**Screening of crystals of space group Imm2 for volume per atom**

Which of 11 crystals of space group Imm2 has a volume per atom of 25.66 Å³, to within 0.50 Å³? To answer this, the volume per atom is calculated for individual candidates in turn, using rev-vdW-DF2 in VASP 6.6.1. The table below lists the known mean atomic mass for each candidate.

```
candidate	mean atomic mass (u)
TaMo3Se8	91.7
SiGe3	61.5
Ge3C2	48.4
CuBrCl	59.6
Hf3WTe8	145.0
TaMo3Te8	124.1
TaMo3S8	60.4
Si2SnC3	35.2
TiMo3Se8	80.6
TaWMo2S8	67.8
Mo2Te3S	101.1
```

Previous results for crystals of space group Imm2 suggest that a higher mean atomic mass is mostly accompanied by a larger volume per atom. The next candidate is chosen on this basis.

1. The first candidate is Si2SnC3, whose volume per atom comes out as 14.28 Å³.
2. Since the result falls short of the target, the next candidate should have a higher mean atomic mass. This is Mo2Te3S (101.1 u), which gives 23.72 Å³.
3. Drawing a straight line through the two most recent results gives a mean atomic mass of roughly 114.6 u. Among those left, TaMo3Te8 (124.1 u) is nearest and yields 25.54 Å³.

The search is therefore complete, with this crystal as the result after three runs.